AlWAs (I4mm): setting the density of states near the Fermi level by varying the thickness of a film with (110) faces

The aim is to find the thickness of a film with (110) faces that brings the density of states near the Fermi level of AlWAs (I4mm) to 0.57 states/eV per atom, with a tolerance of 0.01 states/eV per atom. Runs were done with PBE in CP2K 2026.2. The crystal structures had been relaxed beforehand with PBEsol, a different method from the one used here. Only a fixed set of settings can be used for the runs, namely 4.6, 7, 9.3 and 11.6 Å.

A first calculation was made at 9.3 Å, giving 0.59 states/eV per atom. This is too high, and from one run the direction to go is not known, so a second run is made at 4.6 Å. It gives 0.90 states/eV per atom. Since the last step went the wrong way, 11.6 Å was used next and gives 0.57 states/eV per atom. That lies within the tolerance, and no further runs were needed.

Each of the runs discussed above is collected in the table that follows, ordered as they were run.

```
thickness (Å)  DOS within 0.2 eV of the Fermi level (states/eV per atom)
9.3                                                                 0.59
4.6                                                                 0.90
11.6                                                                0.57
```